The biaxial strain in its plane at which the effective hole mass of SnSe (single layer) reaches 0.110 mₑ, within 0.006 mₑ, was determined from PBE calculations performed with Quantum ESPRESSO 7.5. The available settings are restricted to -2, -1, 0, +1 and +2 %.

The search was started at 0 %, where 0.133 mₑ was found.

As the result exceeded the target and one run does not indicate the direction, a second calculation was performed at +1 %, yielding 0.164 mₑ.

Linear estimation from the last two runs gives approximately −0.7 %. The calculation was therefore performed at −1 %, the nearest setting available, and gave 0.109 mₑ.

Agreement within the tolerance was thereby reached after three runs, and the search was ended.